Among 10 crystals of space group Pmm2 that contain oxygen, I searched for one with a bulk modulus within 4.0 GPa of 26.5 GPa, calculating the candidates one at a time with PBEsol in the unnamed plane-wave code. The following table shows, for every candidate, the formation energy known from earlier calculations.

```
candidate   formation energy (eV/atom)
ZrTi2Pb3O9                      -2.423
Ti2SnPb3O9                      -2.066
RbCeSeO                         -1.821
HfTi2WO8                        -2.766
SrCaHfTiO6                      -3.276
SrZrTiPbO6                      -2.868
HfTi2Pb3O9                      -2.437
RbLaSeO                         -1.970
Ca2In2O5                        -2.124
BaSrZr2O6                       -3.353
```

I relied on a trend seen in earlier results for crystals of space group Pmm2 that contain oxygen: where the formation energy is higher, the bulk modulus mostly falls.

I started with ZrTi2Pb3O9, which gives 98.6 GPa.

Too high, so I looked for a higher formation energy and took RbCeSeO (-1.821 eV/atom). The result is 28.6 GPa.

So this is the crystal that the search was meant to find, reached after two runs.